Finding a crystal with a target maximum zone-centre phonon frequency without LO shift among crystals of space group Amm2

The task is to pick, from 13 crystals of space group Amm2, a crystal whose maximum zone-centre phonon frequency without LO shift is 327.78 cm⁻¹, within 20.00 cm⁻¹. The maximum zone-centre phonon frequency without LO shift is computed with PBEsol in VASP 6.6.1, one candidate after another.

The table below lists the bulk modulus of each candidate, as known from earlier calculations.

```
candidate     bulk modulus (GPa)
Al4P3N                      97.6
NbInPb2O6                   95.4
AlGaIn2Sb3As                49.6
MgZn2CdS4                   68.4
Nb2WCN2                    357.1
Al2In2SbAs3                 58.5
KNaTa2O6                   204.6
HfTi3N2                    213.9
BaGeO3                      72.8
ZrTi3N2                    207.3
ScTaPb2O6                  121.0
Al4As3P                     75.8
Al3InSb2As2                 58.0
```

Earlier results show that, for crystals of space group Amm2, those with a higher bulk modulus mostly have a higher maximum zone-centre phonon frequency without LO shift. The choice of candidates follows this.

The first candidate, AlGaIn2Sb3As, gives 298.28 cm⁻¹. This is too low. Going to a higher bulk modulus leads to MgZn2CdS4, at 68.4 GPa, which gives 349.17 cm⁻¹. The linear estimate from the last two results is a bulk modulus of roughly 60.5 GPa. Al2In2SbAs3, with 58.5 GPa, is the closest of those left, and its result is 338.50 cm⁻¹. This crystal matches the target within tolerance, which ends the search.